Using PBE+D4 in CP2K 2026.2, we searched for the share of Ba replaced by Cs giving a lattice parameter c of 9.10 Å for Ba2Ag2BiP (P-6m2), to within 0.04 Å. The search was limited to the settings for which runs were possible, namely 0, 5.56, 12.5 and 25 %.

The search began at 12.5 %, with a result of 9.37 Å. As the value was too high and the direction unclear, we made a second run at 25 %. The result was 9.86 Å. Following a straight line through the previous two runs to about 5.6 %, we ran at the nearest setting, 5.56 %, and obtained 9.20 Å. Moving further in the same direction, we ran at 0 % and obtained 9.07 Å. That result lay close enough to the target of 9.10 Å, so no further runs were made.